## Finding the biaxial strain in the (0001) plane that gives NiS (NiAs type) the right density

The aim here is to find the biaxial strain in the (0001) plane at which the density of NiS (NiAs type) reaches 5.585 g/cm³, within 0.010 g/cm³. Calculations with r2SCAN in VASP provide the answer. Because runs can only be performed at -2.4, -1.2, 0, +1.2 and +2.4 %, the question comes down to choosing among these settings.

The first run, at 0 %, gives 5.733 g/cm³.

It is known that stretching a crystal usually lowers its density. Since the value found so far is too high, the search shifts accordingly to +2.4 %, where the result is 5.582 g/cm³.

At +2.4 %, with 5.582 g/cm³, the target is reached after two runs.

An interpolation between the runs puts the point of exactly 5.585 g/cm³ at roughly +2.35 %.